We searched 11 crystals of space group I4/mmm that contain arsenic for an elastic constant C33 of 75.7 GPa (tolerance 5.0 GPa), calculating one candidate after another with PET-OMat-S in UPET. The formation energy of each candidate is already known from earlier calculations:

```
candidate,formation energy (eV/atom)
Mg2ZnAs2,-0.290
ScPd7As2,-0.586
Zr4As4C,-0.441
CaMnBiAs,-0.439
K5Cd2As3,-0.250
CaIr2As2,-0.547
LaMnBiAs,-0.621
SrVAs2,-0.682
Na5Cd2As3,-0.339
ZrPd7As2,-0.550
Cs5Cd2As3,-0.156
```

Earlier results for crystals of space group I4/mmm that contain arsenic suggest that the elastic constant C33 is mostly lower where the formation energy is higher, and the search uses this as a guide.

For Na5Cd2As3, the first candidate, the elastic constant C33 is 45.5 GPa.

The value is too low, so the next candidate, CaMnBiAs, has a lower formation energy (−0.439 eV/atom). It yields 62.9 GPa.

Linearly, the target should lie at a formation energy of about −0.513 eV/atom. The nearest remaining crystal is CaIr2As2 (−0.547 eV/atom), which gives 78.9 GPa.

CaIr2As2 meets the target with 78.9 GPa, after three runs.